Here I determine, with GFN1-xTB calculations in tblite, the biaxial strain in the (001) plane at which In4BP5 (Cm) has a volume per atom of 23.658 Å³ within 0.050 Å³. The available settings are -2, -1, 0, +1 and +2 %, and I have no runs between them.

I start at 0 %, which gives 23.184 Å³. The value so far is too low. Since stretching a crystal usually gives it more volume, I moved to +2 %, which gave 23.652 Å³. That is close enough to the target of 23.658 Å³, and the search ends here.